## Matching a target volume per atom within a set of crystals that contain indium

This search examines 11 crystals that contain indium for a volume per atom of 9.18 Å³, with a tolerance of 0.70 Å³. Each candidate is calculated individually with PBEsol+D3(BJ), using GPAW 26.7.0. As a basis for the selection, the table lists the previously known mean atomic mass of each candidate.

```
candidate	mean atomic mass (u)
Al2GaInO6 (R3)	33.45
In3SbAsP (P3m1)	95.35
GaInSe2 (P4/mmm)	85.62
GaInO3 (R-3)	46.51
AlIn2Sb2P (P3m1)	88.52
Al4GaInAs6 (C222)	61.83
InN (wurtzite)	64.41
InAlN2 (I-42d)	42.45
In2Au (antifluorite)	142.20
InAg2Au (P-6m2)	131.88
Al2GaIn3As3P3 (Cm)	65.49
```

Earlier results for crystals that contain indium show that those with a higher mean atomic mass mostly have a larger volume per atom. This guides the choice of candidates. Starting with InAg2Au, one obtains a volume per atom of 17.39 Å³. The value is above the target. A lower mean atomic mass is therefore sought, and AlIn2Sb2P (88.52 u) is calculated next, giving 28.43 Å³. The result for AlIn2Sb2P moved away from the target, contrary to the rule of thumb. The mean atomic mass is evidently not the only factor, and the search continues. Since the result is too high, the search moves to a lower mean atomic mass. The candidate Al2GaInO6, whose mean atomic mass is 33.45 u, gives 9.65 Å³. This crystal therefore meets the target of 9.18 Å³, and the search concludes after three runs.